## Search over biaxial strain in the (001) plane for a target mean nearest-neighbour distance in Cd4Pt3 (C2/m)

Calculations with PET-OMat-S in UPET 0.3.1 serve to locate the biaxial strain in the (001) plane at which Cd4Pt3 (C2/m) reaches a mean nearest-neighbour distance of 2.739 Å, within 0.001 Å. The available settings were limited to -1.5, -1, -0.5 and 0 %.

At -0.5 %, the first run yields 2.736 Å.

So far the result is too low, and because stretching a crystal usually moves its atoms apart, the search moves to 0 %. There the calculation gives 2.739 Å. Here the target of 2.739 Å is met within the tolerance, after two runs in total.